# Searching among crystals of three elements for a chosen band gap

Among 14 crystals of three elements, the task is to identify a crystal whose band gap equals 4.51 eV within 0.20 eV. Each candidate in turn is calculated with PBEsol+D3 in GPAW. All structures entering these calculations had previously been relaxed with PBE.

For all candidates the mean atomic mass is available in advance, as shown below.

\begin{tabular}{lr}
\hline
candidate & mean atomic mass (u) \\
\hline
Al2TeO6 (P-42\_1m) & 30.84 \\
MgZn3S4 (Pmm2) & 43.59 \\
ZnSeO4 (Cmcm) & 34.72 \\
Sn3SbAs2 (Immm) & 104.62 \\
CaBe2Ge2 (P4/nmm) & 40.67 \\
In3AsP2 (I-4m2) & 80.22 \\
LiBeBi (P6\_3/mmc) & 74.98 \\
GaIn2Sb3 (P3m1) & 110.77 \\
MgSiN2 (Pna2\_1) & 20.10 \\
LiBeAs (P6\_3/mmc) & 30.29 \\
Cd2AsCl (R-3m) & 83.80 \\
Si2GeO6 (C222) & 24.98 \\
GaAlAs2 (P3m1) & 61.64 \\
Si3Ge3N8 (Imm2) & 29.59 \\
\hline
\end{tabular}

The choice was guided by a trend seen in earlier results for crystals of three elements, namely that a higher mean atomic mass mostly comes with a smaller band gap.

The search begins with ZnSeO4, for which the calculation gives 1.81 eV.

Since the result lies below the target, the next candidate should have a lower mean atomic mass. This is Si2GeO6, with 24.98 u, and its calculation gives 4.45 eV.

With this result the search is complete: this crystal is the one that was looked for, and it took two runs to find it.